Suppose we need CoNiGe4 (R-3m) with a mean nearest-neighbour distance of 2.4198 Å, within 0.0006 Å. Which strain along [0001] under uniaxial stress achieves this? Calculations with PBEsol in VASP will tell. Calculations are available only at the following settings: -1, -0.5, 0, +0.5 and +1 %.

A first calculation at 0 % returns 2.4166 Å. The value so far is too low. Because stretching a crystal usually moves its atoms apart, the next setting should lie on the side this indicates, so we try +1 %. It gives 2.4231 Å. From a linear estimate based on the last two results, the target lies near +0.49 %. At +0.5 %, the closest setting, the result is 2.4198 Å. Since this result is within the tolerance of the target, no further run is needed.

Each run described so far appears in the following table, in order of execution.

| strain (%) | mean nearest-neighbour distance (Å) |
|---|---|
| 0 | 2.4166 |
| 1 | 2.4231 |
| 0.5 | 2.4198 |